### Which of the crystals that contain gallium has the wanted band gap

Problem: which of the 10 crystals that contain gallium has a band gap of 0.83 eV, to within 0.08 eV? The band gap is calculated with LDA in Quantum ESPRESSO 7.5, one candidate at a time. Structural relaxation had been carried out beforehand with PBEsol. For every candidate the mean atomic mass is known in advance:

\begin{tabular}{lrr}
\hline
candidate & structure & mean atomic mass (u) \\
\hline
AlGaCu2Se4 & I-4 & 67 \\
AlGaInSb3 & P3m1 & 96 \\
GaBN2 & P3m1 & 27 \\
Al2GaInN4 & I-4 & 37 \\
Y3Al2GaIn2N8 & Cm & 46 \\
Mn2GaNiN & P4/mmm & 50 \\
Al4GaInN6 & P3m1 & 31 \\
Cs2LiGaI6 & P4/mmm & 110 \\
AlGa2As2P & P3m1 & 58 \\
AlGaIn4As5P & Cm & 80 \\
\hline
\end{tabular}

Earlier results for crystals that contain gallium show that those with a higher mean atomic mass mostly have a smaller band gap. This guides the choice.

The calculation for Al4GaInN6, taken first, gives 1.45 eV.

Above target, so the next candidate has a higher mean atomic mass. This is Y3Al2GaIn2N8, at 46 u, giving 1.24 eV.

A straight line through the last two results puts the target at a mean atomic mass of about 75 u. Of those left, AlGaIn4As5P is nearest (80 u) and gives 0.00 eV.

The linear estimate for the mean atomic mass is about 57 u. The nearest candidate left is AlGa2As2P (58 u), giving 0.82 eV.

That matches the target within the tolerance, and the search is complete after four runs.